Target: a maximum zone-centre phonon frequency without LO shift of 209.6 cm⁻¹, give or take 30.0 cm⁻¹. Candidates: 11 crystals of space group I-4m2. Method: PBE in CP2K 2026.2, one crystal per run. Here is the mean nearest-neighbour distance of each candidate, known from earlier calculations:

```
candidate	mean nearest-neighbour distance (Å)
ZrHfSi2S8	2.22
NbAl2Ni	2.69
Al2GaSbAs2	2.54
Si3GeSn2	2.55
GeSb2S4	2.72
ZrHfSi2O8	1.72
ZrHfGe2O8	1.83
Al2GaSb3	2.70
Hg3Te2S	2.77
Si2Sn	2.52
ZrHfSi2Se8	2.38
```

Earlier results on crystals of space group I-4m2 link the two properties. Where the mean nearest-neighbour distance is larger, the maximum zone-centre phonon frequency without LO shift is mostly lower, and this guides which candidate to try.

The first crystal calculated is NbAl2Ni. Result: 358.9 cm⁻¹.

Since that is too high, we pick a crystal with a larger mean nearest-neighbour distance, namely Hg3Te2S at 2.77 Å. It gives 197.7 cm⁻¹.

So this is the crystal we were looking for.